The question is at which pressure the density of K2SrNiN6O12 (Fm-3) reaches 3.202 g/cm³, within 0.010 g/cm³. Calculations with r2SCAN in VASP answer it. Calculations are available only at 0, 1.5, 3 and 4.5 GPa.

At 0 GPa, the first run yields 2.932 g/cm³.

It is known that pressure raises the density. As the current value is too low, the next run uses 3 GPa and gives 3.123 g/cm³.

A linear estimate from the last two runs puts the target near 4.2 GPa. The closest setting available is 4.5 GPa, which gives 3.201 g/cm³.

The search thus ends after three runs, the target of 3.202 g/cm³ being met within the tolerance.